Here the task is to find, among 12 crystals of two elements, a crystal whose elastic constant C11 is 120.3 GPa, with a tolerance of 10.0 GPa. Each candidate is calculated separately with PW91, running SIESTA 5.4.2.

For each candidate the volume per atom is already available from earlier calculations. I list them here.

```json
[
  {"candidate": "LuIn3", "structure": "Cu3Au type", "volume per atom (Å³)": 24.528},
  {"candidate": "SrGa2", "structure": "P6/mmm", "volume per atom (Å³)": 26.433},
  {"candidate": "LaO", "structure": "rock salt", "volume per atom (Å³)": 17.317},
  {"candidate": "GeSn", "structure": "zinc blende", "volume per atom (Å³)": 30.507},
  {"candidate": "CrSi2", "structure": "P6_422", "volume per atom (Å³)": 12.021},
  {"candidate": "Li3Bi", "structure": "Fm-3m", "volume per atom (Å³)": 19.257},
  {"candidate": "AlIr", "structure": "CsCl type", "volume per atom (Å³)": 13.809},
  {"candidate": "Ga2Pt", "structure": "antifluorite", "volume per atom (Å³)": 18.306},
  {"candidate": "YIn3", "structure": "Cu3Au type", "volume per atom (Å³)": 25.201},
  {"candidate": "HfO2", "structure": "I4_1/amd", "volume per atom (Å³)": 14.257},
  {"candidate": "Ni3Si", "structure": "Cu3Au type", "volume per atom (Å³)": 10.775},
  {"candidate": "LiPt3", "structure": "Cu3Au type", "volume per atom (Å³)": 14.606}
]
```

Earlier results for crystals of two elements show that those with a larger volume per atom mostly have a lower elastic constant C11. I use this to guide my choice.

I start with YIn3, whose elastic constant C11 comes out at 84.5 GPa.

That is too low, so I turn to a crystal with a smaller volume per atom: LuIn3, at 24.528 Å³. It gives 82.5 GPa.

The rule of thumb does not hold for LuIn3, whose result moved away from the target. Evidently the volume per atom is not everything. The search goes on. Since the value lies below the target, I choose a crystal with a smaller volume per atom. This is Li3Bi (19.257 Å³), which gives 41.7 GPa.

Contrary to what the rule of thumb suggests, Li3Bi is further from the target than before. The volume per atom alone does not settle the matter, so I go on. Since the value lies below the target, I choose a crystal with a smaller volume per atom. This is LiPt3 (14.606 Å³), which gives 256.5 GPa.

From a linear estimate based on the last two results, the target should lie near a volume per atom of 17.555 Å³. The closest remaining candidate is LaO (17.317 Å³). It gives 250.9 GPa.

Too high, then. I move to Ga2Pt, whose volume per atom is larger at 18.306 Å³, and get 123.3 GPa.

The result lies within the tolerance of the target, which makes this the crystal I wanted.